Finding the right biaxial strain in the (001) plane for the volume per atom of CuPtSn2 (Pnnm)

For CuPtSn2 (Pnnm), we want a volume per atom of 19.75 Å³ (within 0.05 Å³) and ask which biaxial strain in the (001) plane gives it. Calculations with PBE in Quantum ESPRESSO were used to find out. Our choice was restricted to the settings we could actually run, which were -3, -1.5, 0, +1.5 and +3 %.

The run at 0 % comes out at 20.03 Å³. So far the value is too high. We know that stretching a crystal usually gives it more volume, so the next step was −3 %, which gave 19.47 Å³. Drawing a straight line through the last two results puts the target near −1.5 %, so we ran the closest available setting, −1.5 %, and got 19.72 Å³. We stopped here, since this result is within the tolerance. In total the search took three runs.

The table below lists all the runs described above, in the order in which they were made.

```
strain (%)  volume per atom (Å³)
0                          20.03
−3                         19.47
−1.5                       19.72
```